### Picking a candidate from crystals of space group I4/mmm with a given volume per atom

Out of 13 crystals of space group I4/mmm, the goal is one with a volume per atom of 14.4 Å³, within 0.8 Å³. Candidates are calculated one after another with PBEsol in VASP. The mean atomic mass is already known for every candidate, as listed below.

| candidate | mean atomic mass (u) |
|---|---|
| Sr4P2O | 61.20 |
| Ba2Hg | 158.42 |
| TaNb4N5 | 62.26 |
| Sr2CaN2 | 48.67 |
| HfTi2N3 | 52.71 |
| V2Sn | 73.53 |
| Rb4PdPtCl8 | 66.21 |
| Al2NiPt5 | 136.01 |
| Li2Nb2PbO7 | 43.24 |
| KCu2BN2 | 34.17 |
| ZnCd2N2 | 63.64 |
| Rb2HgO2 | 80.70 |
| Hf2Zn | 140.79 |

Among crystals of space group I4/mmm, a higher mean atomic mass has mostly gone together with a larger volume per atom in earlier results, and we can use that to pick candidates. The first candidate is TaNb4N5, and its volume per atom comes out at 10.5 Å³. The result is below the target, so I moved to a crystal with a higher mean atomic mass, namely Rb2HgO2 (80.70 u). That gives 24.1 Å³. A linear estimate from the last two results suggests a mean atomic mass of about 67.55 u. Among those left, Rb4PdPtCl8 is closest with 66.21 u. Its result is 31.6 Å³. Contrary to the rule of thumb, Rb4PdPtCl8 ends up further from the target, so other things besides the mean atomic mass matter. To bring the value down, the next candidate needs a lower mean atomic mass. That is ZnCd2N2, with 63.64 u, which gives 14.5 Å³. ZnCd2N2 gives 14.5 Å³, which meets the target of 14.4 Å³, in four runs.